# Determination of the biaxial strain in the (100) plane that yields a target volume per atom in FeCoO2 (P2/m)

At which biaxial strain in the (100) plane does the volume per atom of FeCoO2 (P2/m) attain 8.99 Å³, within a tolerance of 0.01 Å³? This question is addressed by PBEsol calculations in VASP. Calculations could be carried out only at -2.25, -1.5, -0.75 and 0 %.

At −2.25 %, the first result is 8.80 Å³. The current value is too low. As stretching a crystal usually gives it more volume, the appropriate next setting is −1.5 %, for which the calculation returned 8.86 Å³. A linear estimate from the last two runs gives about +0.13 %. The nearest setting that can be used is 0 %, yielding 8.99 Å³. The result agrees with the target of 8.99 Å³ within the tolerance, which concludes the search.